At what share of Ca replaced by Cd does the mean nearest-neighbour distance of CaF2 (fluorite) reach 2.341 Å, to within 0.001 Å? This question is addressed here by calculations with PET-OMAD-S in UPET 0.3.1. The set of settings at which calculations were possible is limited to 0, 25, 50, 75 and 100 %.

The search begins at 75 %, where the value obtained is 2.338 Å.

The result falls short of the target, but one run alone does not show which way to move. A second run at 50 % gives 2.341 Å.

This lies within the tolerance around the target of 2.341 Å, and the search ends after two runs.